Biaxial strain in the (001) plane as a means to set the band gap of Cs2SnPbI6 (P4/m)

The question is at which biaxial strain in the (001) plane the band gap of Cs2SnPbI6 (P4/m) reaches 1.063 eV, within 0.020 eV. Calculations with HSE06@PBE in GPAW 26.7.0 answer it. These calculations start from structures relaxed with PBEsol. The calculations cover only the settings -3.6, -2.4, -1.2 and 0 %.

Starting at 0 %, the value is 1.254 eV. Too high a result at the end of the range leaves only one direction open. The first run gave such a result. The next run therefore uses -2.4 %. It yields 1.056 eV. This meets the target of 1.063 eV within the tolerance. The search is complete.